**Finding the strain along [1-100] under uniaxial stress that gives Zn3CdSe2S2 (P3m1) the wanted transverse strain**

The question was at which strain along [1-100] under uniaxial stress the transverse strain of Zn3CdSe2S2 (P3m1) comes to 0.566 %, within 0.080 %. I answered it by calculations with SevenNet-0+D3(BJ) in SevenNet. The calculations can only be carried out at -2.4, -1.2, +1.2 and +2.4 %, so the answer is limited to these settings.

A first run at -1.2 % gave a value of 0.403 %. With the result too low, I relied on the fact that a crystal that is stretched in one direction usually shrinks across it. That points towards -2.4 %, which gave 0.808 %. No setting meets the requirement. The target of 0.566 % lies between the results for -2.4 % and -1.2 %, which are neighbouring settings, but neither result is within the tolerance. The closer of the two is -1.2 %, with 0.403 %. A straight line between the two results reaches 0.566 % at about -1.7 %.